Here are 15 crystals of space group R3m. We want one whose Young's modulus comes to 124 GPa, within 10 GPa. Candidates are calculated one after another with MACE-MPA-0 in MACE. Earlier calculations already give the volume per atom of each candidate. The table below lists them.

| candidate | volume per atom (Å³) |
|---|---|
| NiCu2Ag | 13.37 |
| LiAgO | 12.51 |
| GdYO2 | 19.23 |
| MgCu4S5 | 18.98 |
| AlNi2AuSb2 | 18.32 |
| ZnAlSeN | 15.71 |
| B2PN | 8.99 |
| In4SbAsP2 | 29.58 |
| Al3InSb3As | 29.55 |
| Co2NiRu | 11.91 |
| Sn2Pb3Se4S | 28.63 |
| Cu5Se2S3 | 19.20 |
| AlAgSeS | 24.19 |
| TiTa2NbCo8 | 12.69 |
| Si3GeC | 16.70 |

Among crystals of space group R3m, a larger volume per atom usually goes with a lower Young's modulus. The search uses this as a guide.

The search opens with ZnAlSeN. Its Young's modulus is 104 GPa.

That is too low, so the next candidate should have a smaller volume per atom. The choice is NiCu2Ag, whose volume per atom is 13.37 Å³. It gives 120 GPa.

The result falls within the tolerance. This is the crystal the search set out to find.